This section searches for the pressure at which VMoN2 (P4/mmm) has a lattice parameter a of 2.9825 Å, within 0.0010 Å. The runs use PET-OMat-S in UPET. Results are available for 0, 3, 6 and 9 GPa, and nowhere in between.

The search opens with a run at 0 GPa, which gives 2.9994 Å. The value so far is too high. Since pressure usually shortens the lattice parameters, the next run uses 3 GPa, which gives 2.9905 Å. Following a straight line through the last two points, the target should be reached near 5.7 GPa. At 6 GPa, the closest available setting, the result is 2.9820 Å. That result is close enough to 2.9825 Å, and the search stops after three runs.